Here the task is to find which pressure gives Sr2TiNbO6 (P4/mmm) a mean nearest-neighbour distance of 2.135 Å, within 0.002 Å, and PBE calculations in Quantum ESPRESSO 7.5 do the work. We're limited here, because the only settings available for a run are 0, 2, 4 and 8 GPa.

We start at 8 GPa, which gives 2.114 Å. What we have so far is too low. Physics helps here: pressure usually brings the atoms closer together. Following that, the next setting is 4 GPa, and it gives 2.128 Å. Following a straight line through the last two results lands us near 2.0 GPa. Running at the closest setting, 2 GPa, we get 2.136 Å. That is close enough, and with three runs made the search is finished.